At what pressure does the lattice parameter c of Fe2Ni (I4/mmm) reach 10.906 Å, to within 0.002 Å? This is answered with a series of WC calculations in SIESTA. No intermediate settings are available, as runs are limited to 0, 1.5, 3 and 4.5 GPa.

The first run, at 0 GPa, gives 10.953 Å.

At this point the result is too high. It is known that pressure usually shortens the lattice parameters, so the search moves to 3 GPa, obtaining 10.924 Å.

Drawing a straight line through the two most recent points suggests about 4.9 GPa. The closest setting that can be used is 4.5 GPa, yielding 10.907 Å.

This meets the target of 10.906 Å within the tolerance, which concludes the search.